## Finding the pressure that gives Al3B4N7 (Cm) the wanted band gap

Using HSE06@PBE in GPAW 26.7.0, we look for the pressure at which Al3B4N7 (Cm) reaches a band gap of 4.011 eV, allowing 0.030 eV either way. All geometries were relaxed with r2SCAN+rVV10 beforehand. The available settings are 0, 2, 4, 6 and 8 GPa, and no others can be run.

We start at 0 GPa and get 4.105 eV. With the first run at one end of the range and its value too high, the remaining choices all lie on one side. Running 2 GPa gives 3.993 eV.

That lands within the tolerance, so we are done after two runs. If we interpolate between the runs, the value would be exactly 4.011 eV at about 1.68 GPa.